For Zr6VTe2 (P-62m), I determine with r2SCAN calculations in VASP 6.6.1 the share of Zr replaced by Sc at which the lattice parameter a comes to 7.65 Å within 0.01 Å. I could only run calculations at 0, 16.7, 66.7, 83.3 and 100 %, so the answer is restricted to these settings.

At 83.3 %, the first calculation yields 7.69 Å.

This is too high, and a single run does not show which direction to take, so I run a second calculation at 16.7 %. It gives 7.78 Å.

The previous step led away from the target. A run on the other side, at 100 %, yields 7.66 Å.

This is close enough to 7.65 Å to meet the tolerance, and I stopped there.